## Screening crystals that contain cadmium by band gap

The question is which of 13 crystals that contain cadmium has a band gap of 1.097 eV, within 0.050 eV. We calculate the band gap one candidate at a time with vdW-DF-cx in VASP. Structural relaxation was done separately and earlier, with PBEsol. We already have the mean atomic mass for all candidates, as shown in the table.

```json
[
  {"candidate": "CdZnS2 (R3m)", "mean atomic mass (u)": 60.48},
  {"candidate": "Cd4CuAs3 (P-6m2)", "mean atomic mass (u)": 92.24},
  {"candidate": "CdTe (wurtzite)", "mean atomic mass (u)": 120.00},
  {"candidate": "Ga4CdNiBi4 (C222)", "mean atomic mass (u)": 128.59},
  {"candidate": "Cd4SiS6 (Cc)", "mean atomic mass (u)": 60.92},
  {"candidate": "Na2CdSnTe4 (I-42m)", "mean atomic mass (u)": 98.44},
  {"candidate": "CdPbTe2 (P3m1)", "mean atomic mass (u)": 143.70},
  {"candidate": "CdSnSbI (Pmmn)", "mean atomic mass (u)": 119.94},
  {"candidate": "CdSnSbBr (Pmmn)", "mean atomic mass (u)": 108.20},
  {"candidate": "MgCd3Se2S2 (Pm)", "mean atomic mass (u)": 72.95},
  {"candidate": "MgCd3TeSe2S (Pm)", "mean atomic mass (u)": 84.89},
  {"candidate": "CdPbS2 (P3m1)", "mean atomic mass (u)": 95.93},
  {"candidate": "CdPbSe2 (P3m1)", "mean atomic mass (u)": 119.39}
]
```

Within crystals that contain cadmium, the band gap is mostly smaller when the mean atomic mass is higher, based on earlier results. We lean on that here.

1. Our first run is on Cd4SiS6, which gives 1.488 eV.
2. Too high. Next is MgCd3TeSe2S, whose mean atomic mass is higher at 84.89 u, and it gives 0.823 eV.
3. A linear estimate from the last two points lands at about 75.01 u for mean atomic mass. The closest remaining candidate is MgCd3Se2S2 (72.95 u), which gives 1.092 eV.

This is the crystal we were looking for, so the search stops after three runs.